The aim was a volume per atom of 24.54 Å³ for BiSCl (Pnma), within 0.20 Å³, by adjusting the pressure. All runs were r2SCAN+D3(BJ) calculations in VASP. I should mention that I'm limited to 0, 1.5, 3 and 6 GPa, and runs at any other setting aren't possible.

The first run, at 0 GPa, gave 25.74 Å³. So far the value had come out too high. As pressure lowers the volume per atom, the sensible next step was 3 GPa, and that run gave 23.63 Å³. A linear estimate from the last two points puts the target at roughly 1.7 GPa, so the next run was at 1.5 GPa, the closest available setting, giving 24.50 Å³. So 1.5 GPa does the job, giving 24.50 Å³ against the target of 24.54 Å³, and it took three runs.